At which strain along [0001] under uniaxial stress does the volume per atom of AlN (wurtzite) come to 10.41 Å³, within 0.01 Å³? Calculations with MEAM, performed in LAMMPS, are used to answer this. Calculations are available only at the following settings: -2, -1, 0, +1 and +2 %.

A first calculation at 0 % yields 10.44 Å³.

At this stage the result is too high. It is known that stretching a crystal usually gives it more volume. The search therefore moves to -1 %, where the value is 10.41 Å³.

This meets the tolerance, and the search is complete after two runs.